We searched 11 crystals of 5 elements for a formation energy of −0.71 eV/atom (within 0.09 eV/atom). The formation energy of each candidate was computed in turn with LDA in SIESTA.

Earlier calculations give the mean nearest-neighbour distance for every candidate, as summarised in the following table.

| candidate | structure | mean nearest-neighbour distance (Å) |
|---|---|---|
| Zr2AlIn2CdNi4 | Amm2 | 2.537 |
| BaSrZrPdO6 | F-43m | 2.145 |
| Zn2AlAgSe2S2 | Fmm2 | 2.337 |
| Na2ZnSnSe3S | Cm | 2.535 |
| Zr2HfTi3Al2Ni | Amm2 | 2.639 |
| AlGa2InSbAs3 | Cm | 2.492 |
| Al2In4Sb4PN | P-4m2 | 2.532 |
| Ba2Ca2Zn3HgO8 | P4/mmm | 2.115 |
| ZnCu2GeSe2S2 | Fmm2 | 2.292 |
| ZnAu2GeSe2S2 | Fmm2 | 2.362 |
| ZnAg2GeSe2S2 | Fmm2 | 2.360 |

Earlier work on crystals of 5 elements shows that their mean nearest-neighbour distance and formation energy mostly rise together: a larger mean nearest-neighbour distance tends to mean a higher formation energy. This informs our choice.

The search starts with BaSrZrPdO6, which gives −2.88 eV/atom. The result falls short of the target, which points to a larger mean nearest-neighbour distance. We therefore take Na2ZnSnSe3S (2.535 Å) and obtain −0.74 eV/atom. The result falls within the tolerance, so this is the crystal the search was after.